In this exercise, we look for the biaxial strain in the (001) plane at which NaLiSn4As4 (P2/m) has a mean nearest-neighbour distance of 2.749 Å, to within 0.002 Å. The calculations use r2SCAN in the unnamed plane-wave code. Keep in mind that runs exist for -1.6, -0.8, 0, +0.8 and +1.6 % only.

Starting at 0 %, we obtain 2.741 Å. The current value is too low. We know that stretching a crystal usually moves its atoms apart. That points to +1.6 % as the next setting, and it gives 2.759 Å. A straight line through the last two runs reaches the target at about +0.71 %. The nearest available setting is +0.8 %, which gives 2.750 Å. We are within the tolerance now, so the search stops here after three runs.

All runs so far are summarised below, listed in the order in which they were made.

<table>
<tr><th>strain (%)</th><th>mean nearest-neighbour distance (Å)</th></tr>
<tr><td>0</td><td>2.741</td></tr>
<tr><td>1.6</td><td>2.759</td></tr>
<tr><td>0.8</td><td>2.750</td></tr>
</table>